## Searching crystals that contain tin for a given maximum zone-centre phonon frequency without LO shift

The aim is to find, among 11 crystals that contain tin, a crystal whose maximum zone-centre phonon frequency without LO shift is 642.74 cm⁻¹ to within 20.00 cm⁻¹. Candidates were calculated one after another using SevenNet-l3i5 in SevenNet.

Earlier calculations provide the volume per atom for every candidate, as given in the following table.

| candidate | structure | volume per atom (Å³) |
|---|---|---|
| Ni3PtSiSn | P3m1 | 13.706 |
| KSnF3 | cubic perovskite | 20.868 |
| Ce2SnO6 | P-3m1 | 12.924 |
| TiTaSnC | P3m1 | 18.455 |
| CdSn4S5 | I4/mmm | 24.541 |
| ZrTiSn2O6 | P4mm | 14.426 |
| CuAuSn2 | Pnnm | 21.641 |
| CuAg2PdSn2 | Immm | 19.314 |
| BaRu2SnO6 | P4/mmm | 12.887 |
| Si5SnPbC5 | Pm | 14.753 |
| LiInSnO4 | Pmc2_1 | 12.612 |

For crystals that contain tin, earlier results indicate that the maximum zone-centre phonon frequency without LO shift is mostly lower where the volume per atom is larger. The choice of candidates follows this tendency.

1. The value obtained for KSnF3, the starting candidate, is 153.99 cm⁻¹.
2. The next candidate is Ni3PtSiSn, selected for its smaller volume per atom of 13.706 Å³, since the previous value was too low. Its result is 374.19 cm⁻¹.
3. As the result falls short of the target, the search moves to a smaller volume per atom. The next candidate, LiInSnO4 (12.612 Å³), yields 649.20 cm⁻¹.

The result falls within the tolerance, so this crystal is the one that was looked for, and the search ends after three runs.